Finding the biaxial strain in the (001) plane at which SnSiO4 (P-42_1m) reaches a target density

At which biaxial strain in the (001) plane does the density of SnSiO4 (P-42_1m) come to 5.65 g/cm³, within 0.01 g/cm³? Calculations with PBE, run in VASP 6.6.1, are used to settle this. Runs are possible only at the following settings: -0.75, 0, +0.75 and +1.5 %.

The initial run is made at 0 % and returns 5.72 g/cm³.

The latest result is too high. The next setting is taken from the side indicated by the fact that stretching a crystal usually lowers its density, so the search proceeds to +0.75 %, where the value is 5.66 g/cm³. Since the result falls inside the tolerance, the search is complete after two runs.